I need the pressure at which LiBr (rock salt) has a minimum direct gap of 6.42 eV, with a tolerance of 0.02 eV. To find it I ran TPSS calculations in Quantum ESPRESSO at several settings. The geometries come from an earlier relaxation with PBEsol. I can run the calculation at 0, 5, 10, 15 and 20 GPa and at no other setting.

My first setting was 0 GPa, which gives 5.33 eV. I began at one end of the available settings. The value was too low, so the only settings left to try were on one side, and I continued with 5 GPa. It gave 6.02 eV. The straight line through the last two results meets the target at about 7.9 GPa. At 10 GPa, the closest setting, the result is 6.31 eV. That step went the right way but not far enough, so I moved on to 15 GPa. It gives 6.38 eV. A straight line through the last two runs reaches the target at about 17.9 GPa. The nearest available setting is 20 GPa, which gives 6.43 eV. That is within tolerance, so I stopped there.

All runs from the steps above appear below in chronological order.

| pressure (GPa) | minimum direct gap (eV) |
|---|---|
| 0 | 5.33 |
| 5 | 6.02 |
| 10 | 6.31 |
| 15 | 6.38 |
| 20 | 6.43 |